### Tuning the in-plane stress of Ta3VO10 (Pm) by biaxial strain in the (100) plane

At what biaxial strain in the (100) plane does Ta3VO10 (Pm) have an in-plane stress of -3.24 GPa, to within 0.70 GPa? I find out with calculations in the unnamed plane-wave code, using r2SCAN. For this question I am restricted to runs at -1.5, -0.75, +0.75 and +1.5 %.

The run at -1.5 % comes first and gives -6.69 GPa.

With the value too low at this point, I use the fact that more stretching needs more tensile stress. Accordingly I run +0.75 % next, which gives 3.28 GPa.

Drawing a straight line through the two latest results, I expect the target at roughly -0.72 %. The nearest setting I can use is -0.75 %. It gives -3.38 GPa.

This result lies close enough to -3.24 GPa, and the search ends after three runs.